We want the strain along [11-20] under uniaxial stress at which Co8RhRu (P3m1) has a transverse strain of 0.58 %, give or take 0.06 %. To find it we run MACE-MPA-0 calculations with MACE. We're limited here, because the only settings available for a run are -2, -1, +1 and +2 %.

We start at +1 %, which gives -0.28 %.

What we have so far is too low. Physics helps here: a crystal that is stretched in one direction usually shrinks across it. Following that, the next setting is -2 %, and it gives 0.54 %.

So we have hit the target of 0.58 % within the tolerance, and it took two runs in total.